Search among crystals that contain calcium for a target band gap

Among 11 crystals that contain calcium, one with a band gap of 3.0 eV is sought. The tolerance is 0.1 eV. Candidates are calculated one after another with WC in FLEUR MaX-R8.1. Atomic positions and cells were relaxed beforehand with PBE. The following table gives the mean atomic mass of each candidate, known beforehand.

```
candidate           structure  mean atomic mass (u)
SrCaTi2O6              P4/mmm                    32
CaTiO3                   Amm2                    27
CaAg                     Cmcm                    74
CaTi2PbO6              P4/mmm                    44
BaCaYNbO6               F-43m                    46
Ca2TiSnO6              P4/mmm                    34
Ca2TiSnO6                I4/m                    34
CaZrIn10Rh2              Pmmm                   106
KCaCl3       cubic perovskite                    37
CaPd2P2                I4/mmm                    63
CaAs2O6                 P-31m                    32
```

For crystals that contain calcium, earlier results link mean atomic mass and band gap. A higher value of one mostly comes with a lower value of the other. The choice of candidates follows this.

KCaCl3 is calculated first. It gives 4.7 eV. The result is too high. So the search turns to a higher mean atomic mass. The choice is CaPd2P2, at 63 u. Its result is 0.0 eV. By a straight line through the last two points, the target lies near a mean atomic mass of 46 u. Of the candidates left, BaCaYNbO6 is closest, with 46 u. It yields 2.9 eV. The tolerance is met. The search ends after three runs.